# Setting the biaxial strain in the (001) plane to get the target density for VF2 (rutile)

My goal was a density of 3.85 g/cm³ for VF2 (rutile), within 0.01 g/cm³, by adjusting the biaxial strain in the (001) plane. I did the calculations in VASP at the PBE level. Any run I do has to be at one of -1, -0.5, 0, +0.5 and +1 %, as no other settings are possible.

The first calculation was at −1 %. It came out at 3.90 g/cm³.
The last result was too high, and since stretching a crystal usually lowers its density, −0.5 % was the sensible next setting. That run gave 3.88 g/cm³.
The direction was right but the step too small, so the next run was at +0.5 %, which gave 3.83 g/cm³.
From a linear estimate based on the last two results, the target should lie near +0.10 %. I ran the closest available setting, 0 %, and got 3.85 g/cm³.
This meets the target of 3.85 g/cm³ within the tolerance, and I ended the search after four runs.

Below are all the runs I just described, in the order I made them.

```
strain (%)  density (g/cm³)
−1                     3.90
−0.5                   3.88
0.5                    3.83
0                      3.85
```